Using PBEsol+D3(BJ) in SIESTA, we determine the biaxial strain in the (100) plane at which As3N5 (Imm2) attains a band gap of 1.01 eV, to within 0.01 eV. A relaxation with r2SCAN provides the crystal structures used here. We compute this quantity only at -2.4, -1.2, 0, +1.2 and +2.4 %.

At +2.4 %, the calculation yields 0.90 eV. The search starts at one end of the range, where the value turns out too low. The remaining settings all lie on one side, and the run with 0 % returns 1.01 eV. With this value inside the tolerance around the target of 1.01 eV, the search concludes.